**Finding the right biaxial strain in the (001) plane for a target density of NiCu7 (C2/m)**

The question here: at what biaxial strain in the (001) plane does the density of NiCu7 (C2/m) reach 9.62 g/cm³, within 0.02 g/cm³? We answer it with LDA calculations in SIESTA. In this set of calculations, runs are possible at -1.2, 0, +1.2 and +2.4 % and nowhere in between.

Our first calculation is at 0 %, and it gives 9.77 g/cm³. So far the result is too high. We know that stretching a crystal usually lowers its density. That points us to +2.4 %, and this run gives 9.49 g/cm³. A linear estimate from the last two points puts the target near +1.3 %, so we run at +1.2 %, the closest setting, and get 9.62 g/cm³. This lands close enough to 9.62 g/cm³, and we stop.

The table below lists all the runs described above, in the order they were made.

| strain (%) | density (g/cm³) |
|---|---|
| 0 | 9.77 |
| 2.4 | 9.49 |
| 1.2 | 9.62 |